# Search over pressure for a chosen lattice parameter c of TiVSi4 (F222)

The aim was to find the pressure at which the lattice parameter c of TiVSi4 (F222) reached 8.38 Å, within 0.01 Å. This was determined by calculations with PBE in VASP. At no setting other than 0, 1.5, 3 and 6 GPa was a run possible.

At 0 GPa, the starting point, the result was 8.46 Å. 1.5 GPa was tried next and gave 8.44 Å. It had been chosen because the value was too high and because pressure usually shortens the lattice parameters. A straight line through the last two runs reached the target at about 6.0 GPa. The nearest available setting, 6 GPa, gave 8.38 Å. This lay within the tolerance, and no further settings were tried.